The goal is a minimum direct gap of 1.88 eV for MgCdGe2P4 (I-4), within 0.02 eV, by adjusting the biaxial strain in the (001) plane. The runs below were done with HSE06@PBE in GPAW 26.7.0. For the structures themselves, a relaxation with PBEsol was done first, and these calculations start from it. Runs can be set up at -2.4, -1.2, 0, +1.2 and +2.4 %, but not at any setting other than these.

Starting at −2.4 %, the calculation gives 2.33 eV. At an end of the range, the first value was too high. There is nothing further out to try, so the search steps inward to −1.2 %, where the value is 2.28 eV. The result moved toward the target but did not reach it. A run further along, at 0 %, gives 2.13 eV. The linear estimate from the last two runs is about +2.0 %. The nearest setting I can use is +2.4 %, and it gives 1.88 eV. This result is close enough to 1.88 eV, and the search ends after four runs.